Finding a crystal with a chosen formation energy among crystals of space group Cmmm that contain boron

The goal is a formation energy of -0.60 eV/atom, within 0.02 eV/atom, found among 8 crystals of space group Cmmm that contain boron. The formation energy of each candidate is calculated in turn with PBE in VASP 6.6.1. Earlier calculations give the volume per atom for each candidate:

| candidate | volume per atom (Å³) |
|---|---|
| Cr2AlB2 | 9.47 |
| Nd4Ni13B4 | 13.98 |
| CdFe4PbB4 | 11.19 |
| Lu2Ni3B6 | 10.16 |
| CdOs4PbB4 | 12.97 |
| LuMg2B6 | 10.20 |
| Dy2Fe3B6 | 10.65 |
| Lu2CoNi2B6 | 10.12 |

The choice is guided by earlier results for crystals of space group Cmmm that contain boron. There, crystals with a larger volume per atom mostly had a higher formation energy. We start with Nd4Ni13B4 and get -0.33 eV/atom. The last result sits above the target. Next comes CdOs4PbB4, with its smaller volume per atom of 12.97 Å³, and it gives 0.30 eV/atom. With CdOs4PbB4 the result moved further from the target, so the volume per atom is only a rough guide. We continue. Since the result is too high, we turn to Lu2CoNi2B6, which has a smaller volume per atom (10.12 Å³). It gives -0.59 eV/atom. This is the one. No further candidates are needed.